**Screening films with (100) faces that contain tin by surface energy**

We calculate the surface energy of 9 films with (100) faces that contain tin one after the other with SevenNet-0 in SevenNet, until a value lies within 0.04 J/m² of 0.66 J/m². For each candidate, the mean nearest-neighbour distance is known from earlier calculations:

```json
[
  {"candidate": "Zn2GeSnAs4(100)", "crystal structure": "I-4", "film": "11.5 Å", "mean nearest-neighbour distance (Å)": 2.4923},
  {"candidate": "Sn4PbTe4Se(100)", "crystal structure": "I4/mmm", "film": "6.6 Å", "mean nearest-neighbour distance (Å)": 2.9746},
  {"candidate": "Cu2AgAuSn2(100)", "crystal structure": "I4mm", "film": "4.2 Å", "mean nearest-neighbour distance (Å)": 2.6473},
  {"candidate": "Mg2SnO4(100)", "crystal structure": "Pbam", "film": "13.0 Å", "mean nearest-neighbour distance (Å)": 2.0250},
  {"candidate": "CuAg2Sn(100)", "crystal structure": "Pmn2_1", "film": "6.9 Å", "mean nearest-neighbour distance (Å)": 2.8127},
  {"candidate": "Sr2HfSnO6(100)", "crystal structure": "I4/m", "film": "11.4 Å", "mean nearest-neighbour distance (Å)": 2.1376},
  {"candidate": "Mg2SiSnN4(100)", "crystal structure": "I-4", "film": "4.7 Å", "mean nearest-neighbour distance (Å)": 1.8962},
  {"candidate": "CuAu3Sn4(100)", "crystal structure": "C2/m", "film": "10.8 Å", "mean nearest-neighbour distance (Å)": 2.6893},
  {"candidate": "LaSn2(100)", "crystal structure": "Cmmm", "film": "4.5 Å", "mean nearest-neighbour distance (Å)": 3.1444}
]
```

The search draws on a trend seen earlier for films with (100) faces that contain tin: a larger mean nearest-neighbour distance mostly comes with a lower surface energy.

1. Candidate 1, Sr2HfSnO6(100), yields 1.08 J/m².
2. That is too high, so a crystal with a larger mean nearest-neighbour distance comes next: Cu2AgAuSn2(100), with a mean nearest-neighbour distance of 2.6473 Å. It gives 0.66 J/m².

This crystal meets the target of 0.66 J/m², and the search stops here.